A target Debye temperature among crystals that contain cobalt

There are 12 crystals that contain cobalt to choose from, and the target is a Debye temperature of 244.9 K, within 8.0 K. Each candidate gets its own MACE-MPA-0 calculation in MACE. The table below lists the volume per atom of each candidate, taken from earlier calculations.

| candidate | structure | volume per atom (Å³) |
|---|---|---|
| Mn2Fe3CoNi4 | P4mm | 11.47 |
| Nb2Co2SiGe | P-4m2 | 15.51 |
| YCo3Ir2 | P6/mmm | 15.46 |
| TiAlCo | I4mm | 13.88 |
| Ta2NbCo2Cu | I4/mmm | 14.46 |
| CoNiCu | P3m1 | 11.26 |
| CoRh | Amm2 | 12.85 |
| MnCoTeSe | P3m1 | 18.65 |
| CoPd2PtSi4 | Pm | 14.11 |
| CoNiCu2 | Pmm2 | 11.41 |
| Zr7Co6 | R-3m | 16.51 |
| Co3PtTe4 | P2/m | 19.09 |

Previous results offer a hint for crystals that contain cobalt: where the volume per atom is larger, the Debye temperature is mostly lower.

A calculation for Zr7Co6 opens the search and yields 303.6 K. Since the value is above the target, MnCoTeSe follows, its volume per atom of 18.65 Å³ being larger. It returns 247.0 K. That matches the target of 244.9 K, so this crystal is the one sought.